Using r2SCAN+rVV10 in the unnamed code, the biaxial strain in the (0001) plane was adjusted from run to run to bring the volume per atom of Mg2CdHg3O6 (R3) to 14.804 Å³, within 0.020 Å³. The available settings are limited to -1, 0, +1 and +2 %.

The first run, at +1 %, gives 15.121 Å³. The value so far is too high. Since stretching a crystal usually gives it more volume, the next run used -1 %, which gave 14.809 Å³. This meets the target within the tolerance, and the search finished after two runs.